At which pressure does the volume per atom of LaLuO3 (P3m1) come to 13.85 Å³, within 0.07 Å³? This is determined with PBE in VASP 6.6.1. Calculations are available for 0, 4, 8 and 16 GPa only.

The first calculation, at 0 GPa, results in 14.71 Å³.

It is known that pressure lowers the volume per atom. As the current value is too high, 4 GPa is run next and gives 14.25 Å³.

From the last two runs, a straight line suggests about 7.5 GPa. The closest setting available is 8 GPa, which yields 13.87 Å³.

The target is thus met within the tolerance after three runs.